## Volume per atom of crystals of space group P3m1 that contain arsenic: search for a target value

The task is to find which of 10 crystals of space group P3m1 that contain arsenic has a volume per atom of 26.227 Å³, within 0.500 Å³. The volume per atom is calculated for one candidate at a time with PBEsol in Quantum ESPRESSO.

The mean atomic mass of each candidate is already known and is listed below.

```
candidate   mean atomic mass (u)
Al3AsP2                     36.3
AlGa2InAs4                  72.6
Mg2AsI                      62.6
AlIn3As3N                   76.3
AlB2As3                     45.6
Ti2NbAs2C                   58.4
Al2GaAsN2                   37.8
AlIn2As3                    80.2
B4AsN3                      20.0
ZnPbAsP                     94.6
```

Earlier results for crystals of space group P3m1 that contain arsenic show that those with a higher mean atomic mass mostly have a larger volume per atom. This guides the choice of candidates. The first candidate is Al2GaAsN2. Its volume per atom comes out as 13.759 Å³. Below target. Next is AlIn2As3, with a higher mean atomic mass (80.2 u). Result: 26.331 Å³. The result matches the target, which identifies this crystal as the one sought and ends the search.